Our task is to find the biaxial strain in the (0001) plane at which Sc2AlGaN4 (P3m1) has a mean nearest-neighbour distance of 1.9507 Å, within 0.0008 Å. We shall do this by running PET-OMAD-S+D3(BJ) calculations in UPET. You cannot pick any setting you like, though. A run can be carried out at -3, -2, -1 and 0 % only.

At 0 %, the first run comes out at 1.9611 Å. So far the value is too high. Since stretching a crystal usually moves its atoms apart, the next setting to try is −2 %, which gives 1.9511 Å. That meets the target: at −2 % the value is 1.9511 Å.